We look for the pressure that gives NiSi3P4 (I-42m) a lattice parameter a of 5.111 Å, within 0.004 Å. Each run is an r2SCAN calculation in VASP. Runs were possible at a fixed set of settings only. These were 0, 2, 4 and 6 GPa.

At 0 GPa, the calculation gives 5.164 Å.

The current value is too high. Here the physics helps, since pressure usually shortens the lattice parameters. The next setting is therefore 4 GPa. It gives 5.109 Å. This is close enough to the target of 5.111 Å. The search stops after two runs.